# Candidates for a target effective hole mass among crystals that contain magnesium

Target: an effective hole mass of 0.276 mₑ, within 0.008 mₑ, among 8 crystals that contain magnesium. Each candidate is calculated separately with revPBE in GPAW 26.7.0. Lattice parameters and atomic positions come from an earlier relaxation with PBEsol.

The band gap of each candidate, known from earlier calculations, is listed below.

| candidate | structure | band gap (eV) |
|---|---|---|
| Mg2Cd4Te5Se | Pmm2 | 1.253 |
| Mg3Te2Se | P-3m1 | 0.594 |
| MgZn2Se3 | P3m1 | 1.678 |
| Mg2HgTe3 | I-4m2 | 1.161 |
| MgZn2HgS4 | P3m1 | 1.219 |
| MgZn2CdS4 | P3m1 | 1.828 |
| MgZn2S3 | I-4m2 | 2.651 |
| Mg3Cd3Te5Se | Cm | 1.322 |

For crystals that contain magnesium, earlier results indicate that the effective hole mass is mostly larger when the band gap is larger. This is used to select candidates.

Starting with MgZn2S3 gives 0.491 mₑ. Too high. Moving to a smaller band gap, Mg2Cd4Te5Se (1.253 eV) is calculated next and gives 0.271 mₑ. This crystal satisfies the tolerance for the target value 0.276 mₑ, which ends the search after two runs.